**Shear modulus of AlAs (zinc blende) as a function of share of Al replaced by B**

Target for AlAs (zinc blende): shear modulus of 39.4 GPa, tolerance 4.0 GPa. The setting varied is share of Al replaced by B. Calculations use PBEsol in VASP 6.6.1. Runs are possible only at 0, 25, 50, 75 and 100 %.

The starting run, at 50 %, yields 61.5 GPa. Too high, and the direction is not yet known. Second run at 75 %: 82.8 GPa. Drawing a line through the last two results gives about 24 %. At 25 % the result is 48.5 GPa. The last two runs put the target at about 12 % on a straight line. The closest setting, 0 %, gives 39.4 GPa. Close enough to the target of 39.4 GPa. Search finished.